Which of 14 films that contain tantalum comes to a surface energy of 1.237 J/m², within 0.100 J/m², was determined through successive SevenNet-0 calculations in SevenNet, one candidate per run. Earlier calculations give the mean nearest-neighbour distance for each candidate, as shown below.

```
candidate        crystal structure    film  mean nearest-neighbour distance (Å)
TaWMo2(010)                   Cmm2   9.1 Å                                2.696
TaW6(010)                     Fmmm  11.2 Å                                2.703
Li4TaAlO6(010)                Amm2  15.5 Å                                1.878
TaCo3(111)              Cu3Au type   6.2 Å                                2.522
TiTa2(0001)                  P-3m1  11.3 Å                                2.703
TiTaCN(11-20)                  R3m   7.7 Å                                2.068
TaV(100)                    P2_1/m   5.5 Å                                2.597
Ta2NbSi6(001)                 C222  13.1 Å                                2.558
TaPbSe2(11-20)               P-6m2   5.2 Å                                2.671
TaNb3Mo2(11-20)              P-3m1   6.8 Å                                2.705
LuTaO4(010)                   C2/c   5.4 Å                                1.923
NaTaN2(11-20)                 R-3m   7.8 Å                                2.115
TaNbN2(11-20)                P-6m2   7.3 Å                                2.128
TaNb2Ru9(0001)               P-3m1   6.7 Å                                2.688
```

For films that contain tantalum, earlier calculations indicate that the surface energy is mostly higher where the mean nearest-neighbour distance is larger. The search made use of this.

A calculation for TiTa2(0001), the first candidate, yields 2.649 J/m². This is too high, so a crystal with a smaller mean nearest-neighbour distance is taken next: TaNbN2(11-20), with a mean nearest-neighbour distance of 2.128 Å. It gives 2.068 J/m². The value being too high, the search turns to LuTaO4(010), which has a smaller mean nearest-neighbour distance (1.923 Å). Its calculated value is 1.238 J/m². This crystal is therefore the one that was sought, and the search ended there.